Calculations with WC in FLEUR MaX-R8.1 are used to find, among 8 films with (10-10) faces, a crystal whose maximum atomic spin moment equals 0.84 μB to within 0.10 μB. Only one candidate is calculated at a time. All calculations were performed on structures previously relaxed with PBEsol.

For each candidate, the density of states near the Fermi level has been obtained in earlier calculations. These values are collected in the table below.

```
candidate      crystal structure                     film  DOS within 0.2 eV of the Fermi level (states/eV per atom)
V3P2Se(10-10)                  –   8 Å, Se at the surface                                                       1.02
MnBi(10-10)            NiAs type                   14.6 Å                                                       0.49
NiPd(10-10)                    –   9 Å, Ni at the surface                                                       1.77
V3P2S(10-10)                   –    8 Å, S at the surface                                                       0.98
V3AsP2(10-10)                  –   8 Å, As at the surface                                                       0.93
MnSe(10-10)            NiAs type                   13.1 Å                                                       0.64
CrFe2(10-10)                   –  10 Å, Fe at the surface                                                       1.08
CrSb(10-10)            NiAs type                   13.7 Å                                                       0.51
```

In earlier results for films with (10-10) faces, the density of states near the Fermi level and the maximum atomic spin moment mostly change in opposite directions. This relation, limited to films with (10-10) faces, served as a guide in the search.

The calculation for MnSe(10-10), chosen as the first candidate, gives 3.76 μB. As the value exceeds the target, a candidate with a higher density of states near the Fermi level is chosen, namely CrFe2(10-10) (1.08 states/eV per atom), which yields 2.26 μB. This result is too high, so a crystal with a higher density of states near the Fermi level is taken next: NiPd(10-10), with a density of states near the Fermi level of 1.77 states/eV per atom. It gives 0.85 μB. This is within the tolerance of the target, 0.84 μB, and this crystal is therefore identified as the one sought. The search ended after three runs.